Objective: a transverse strain of 0.247 % ± 0.020 % for ZrHf3O8 (P-42m), reached by adjusting the strain along [001] under uniaxial stress. Method: PBEsol, run in VASP 6.6.1. Only -2, -1, +1 and +2 % are available as settings for the runs.

The first run, at -1 %, gives 0.114 %.
Status: the value is too low. It is known that a crystal that is stretched in one direction usually shrinks across it. Setting -2 % lies on the side this indicates, and its result is 0.237 %.
This agrees with the target within tolerance, which ends the search.